Given 13 crystals of space group Pmn2_1, we look for one whose bulk modulus equals 65.3 GPa within 8.0 GPa, calculating candidates one by one with PET-OMat-S in UPET. The volume per atom of each candidate is known from earlier calculations and is listed below.

\begin{tabular}{lr}
\hline
candidate & volume per atom (Å³) \\
\hline
NiIrGe & 13.53 \\
In2AsP & 28.00 \\
Ga2AsP & 22.29 \\
Hf3MoN4 & 11.40 \\
CoIrSi2 & 13.22 \\
ZrNiSiGe & 15.57 \\
CaPbH4 & 13.12 \\
CrCo2ReP2 & 11.54 \\
CuAgAs2Se2 & 24.10 \\
CrFeBP & 9.77 \\
MnFeB2 & 8.19 \\
NiPdGe2 & 15.22 \\
ZnGeB2C & 12.65 \\
\hline
\end{tabular}

In earlier results for crystals of space group Pmn2_1, crystals with a larger volume per atom mostly have a lower bulk modulus. This rule, which applies to crystals of space group Pmn2_1, directs the search.

1. We begin with ZnGeB2C and obtain 96.4 GPa.
2. The result exceeds the target. We therefore choose NiPdGe2, whose volume per atom is larger (15.22 Å³), and obtain 122.0 GPa.
3. Contrary to the expected trend, NiPdGe2 lies further from the target. The volume per atom alone does not decide the outcome, and we proceed. A larger volume per atom should lower the result, so we calculate Ga2AsP, with 22.29 Å³, and find 66.4 GPa.

The condition is satisfied, and the search is complete after three runs.